## The strain along [010] under uniaxial stress at which Ba4TiRuO8 (Cmmm) reaches a target volume per atom

The question here is which strain along [010] under uniaxial stress sets the volume per atom of Ba4TiRuO8 (Cmmm) to 14.930 Å³, within 0.005 Å³, and we answer it with PBEsol calculations in VASP. Calculations are possible at -1.5, -1, -0.5 and 0 % and at no intermediate or further settings.

We start at -1.5 % and obtain 14.830 Å³. So far the result is too low, and stretching a crystal usually gives it more volume. The search therefore continues with -1 % and obtains 14.862 Å³.

The last two runs, joined by a straight line, point to about +0.06 %. At 0 %, the nearest available setting, the result is 14.931 Å³. At 0 % we reach 14.931 Å³, close enough to 14.930 Å³, so the search stops after three runs.